Among 11 crystals of space group Amm2 that contain phosphorus, the aim is to find one with a minimum direct gap of 0.531 eV, within 0.040 eV. The minimum direct gap is calculated with PBEsol in GPAW 26.7.0, one candidate at a time.

Previous calculations have determined the formation energy of all candidates. The table gives these results.

```json
[
  {"candidate": "Al2In2AsP3", "formation energy (eV/atom)": -0.3635},
  {"candidate": "Ga3InAsP3", "formation energy (eV/atom)": -0.3152},
  {"candidate": "Al4AsP3", "formation energy (eV/atom)": -0.5374},
  {"candidate": "TaPb2PO6", "formation energy (eV/atom)": -1.7768},
  {"candidate": "Ca8Bi3PO2", "formation energy (eV/atom)": -1.5984},
  {"candidate": "Al8Sb6AsP", "formation energy (eV/atom)": -0.1935},
  {"candidate": "Ag5PS4Cl2", "formation energy (eV/atom)": -0.2924},
  {"candidate": "B4SbP3", "formation energy (eV/atom)": -0.1264},
  {"candidate": "Al2In2SbP3", "formation energy (eV/atom)": -0.2626},
  {"candidate": "Al4As3P", "formation energy (eV/atom)": -0.4619},
  {"candidate": "In4AsP3", "formation energy (eV/atom)": -0.2124}
]
```

For crystals of space group Amm2 that contain phosphorus, the minimum direct gap has mostly decreased as the formation energy increased in earlier results. The choice of the next candidate follows this pattern. The calculation begins with Al2In2AsP3 and yields 1.347 eV. This result is too high. A crystal with a higher formation energy is taken next. This is B4SbP3, with a formation energy of -0.1264 eV/atom, and it gives 0.512 eV. With 0.512 eV, B4SbP3 meets the target. The search ended after two runs.